Goal: a volume per atom of 23.00 Å³ for GaAs (wurtzite), within 0.02 Å³, by choosing the strain along [0001] under uniaxial stress. Method: r2SCAN, run in GPAW. Runs are available only at -0.75, 0, +0.75 and +1.5 %.

First run: at +1.5 %, the result is 23.13 Å³. At this point the value is too high. A known fact helps here: stretching a crystal usually gives it more volume. It points the search toward +0.75 %. The value for +0.75 % is 23.01 Å³. This falls within the tolerance. No further runs are needed.